**Screening crystals that contain sulfur for a target effective hole mass**

Calculations with r2SCAN in VASP 6.6.1 were made one candidate at a time to find which of 9 crystals that contain sulfur had an effective hole mass of 0.44 mₑ, with a tolerance of 0.02 mₑ. Earlier calculations had already given the band gap for every candidate. These values are collected below.

| candidate | structure | band gap (eV) |
|---|---|---|
| Ga4SeC2S | I-4 | 1.78 |
| MgCd2Se2S | P2_1 | 1.99 |
| Cd4Te3S | Cm | 0.82 |
| Al2GaInS6 | R3 | 2.19 |
| LiAgGeS3 | P2_1 | 2.08 |
| In5PS4Cl2 | Amm2 | 1.16 |
| ZnCd8Hg3Se10S2 | P1 | 0.66 |
| Li3SbS3 | R-3 | 2.31 |
| BeS | wurtzite | 4.11 |

Among crystals that contain sulfur, a larger band gap had mostly gone with a larger effective hole mass in earlier results. The choice of candidates followed this trend.

1. The search began with Al2GaInS6, which gave 0.67 mₑ.
2. The value lay above the target. The next candidate therefore had a smaller band gap: Ga4SeC2S, with 1.78 eV, which gave 0.30 mₑ.
3. By a linear estimate through the last two results, the target lay at a band gap of about 1.94 eV. Of those not yet calculated, MgCd2Se2S, at 1.99 eV, came closest. It gave 0.45 mₑ.

The crystal examined last was accordingly the one being looked for.